We look for the pressure at which the density of Si3Ge2SnC2 (Cmm2) reaches 4.902 g/cm³ within 0.020 g/cm³, and answer this with r2SCAN calculations in VASP 6.6.1. The available settings are 0, 2.5, 5 and 7.5 GPa, and no others.

Our first run uses 0 GPa and returns 4.748 g/cm³.

So far the result is too low, and pressure raises the density. The search therefore continues with 2.5 GPa and obtains 4.853 g/cm³.

The last step goes the right way but not far enough, so we continue to 7.5 GPa and obtain 5.042 g/cm³.

The target falls between the results for 2.5 GPa and 7.5 GPa. We calculate at 5 GPa, which lies in that interval, and obtain 4.950 g/cm³.

Neither 2.5 GPa nor 5 GPa gives a result within the tolerance, although the target of 4.902 g/cm³ lies between them and no setting exists in between. The nearest result belongs to 5 GPa, with 4.950 g/cm³, and a straight line through both results meets the target at approximately 3.8 GPa.